Among 15 crystals that contain indium, we looked for a band gap of 2.363 eV, within 0.090 eV. The band gap was computed with r2SCAN in VASP for one candidate at a time. All structures were first relaxed with PBEsol. The mean atomic mass of each candidate is known and given in the table.

```
candidate,mean atomic mass (u)
AlGa8InAs10 (P-4),72.44
Al3Ga4InSb8 (P1),90.55
ScAl2InN4 (Imma),33.72
Al3InSb4 (Pmm2),85.35
Al3InO6 (R3),29.18
YInAu2 (Heusler),149.42
Cs2AlInH6 (Fm-3m),41.37
AlInAsP (Pmm2),61.92
InCo3O6 (R3),38.76
Ga2In2SbP3 (Cmm2),72.97
AlGaIn2O6 (P-3m1),42.23
In5Sb4As (R3m),113.61
InAgAu2 (Pmm2),154.16
GaIn2Bi3 (Imm2),154.38
Al2GaInSbAs3 (P1),73.13
```

For crystals that contain indium, earlier results show that the band gap is mostly smaller where the mean atomic mass is higher. The search made use of this.

For GaIn2Bi3, the first candidate, the band gap is 0.000 eV.

The result falls short of the target. AlGa8InAs10, with its lower mean atomic mass of 72.44 u, gives 0.926 eV.

The value is too low. The next candidate, Al3InO6, has a lower mean atomic mass of 29.18 u and gives 4.432 eV.

A straight line through the last two results puts the target at a mean atomic mass of about 54.71 u. Of the remaining candidates, AlInAsP comes nearest (61.92 u). It gives 1.486 eV.

A straight line through the last two results points to a mean atomic mass near 52.17 u. The nearest candidate left is AlGaIn2O6 (42.23 u), and it gives 2.331 eV.

The result lies within the tolerance. This crystal is the one sought for a target of 2.363 eV, found after five runs.